Setting the biaxial strain in the (010) plane to reach a target volume per atom in ZrHfSi4 (Pmma)

This section finds the biaxial strain in the (010) plane that gives ZrHfSi4 (Pmma) a volume per atom of 16.503 Å³, within 0.020 Å³. All runs used PBE as implemented in VASP. Only -0.5, 0, +0.5 and +1 % are available as settings for the runs.

We started at 0 %. This gives 16.595 Å³.

The current result is too high. Because stretching a crystal usually gives it more volume, the search moved to -0.5 %, which gave 16.490 Å³.

This is within the tolerance, and the search ends.